## Picking one of the crystals of space group C222_1 to match a minimum direct gap

Target: minimum direct gap equal to 3.4 eV within 0.2 eV, among 8 crystals of space group C222_1. Method SCAN, code VASP 6.6.1, one candidate per run. All calculations use structures relaxed previously with r2SCAN.

For guidance, the known mean atomic mass of every candidate is listed below.

```
candidate   mean atomic mass (u)
AlGa2AsP2                  50.55
SiO2                       20.03
AlPO4                      20.33
AlGa2Sb2As                 80.81
K4ZnBi2                    91.39
SnPbF4                     66.98
AlGa2AsN2                  44.89
SiGeO4                     27.45
```

Earlier results for crystals of space group C222_1 show that those with a higher mean atomic mass mostly have a smaller minimum direct gap. That guides the choice here.

K4ZnBi2 first: 0.7 eV.

Below target, so the next candidate has a lower mean atomic mass: SnPbF4 at 66.98 u. It gives 3.5 eV.

The answer is SnPbF4, with 3.5 eV against a target of 3.4 eV, after two runs.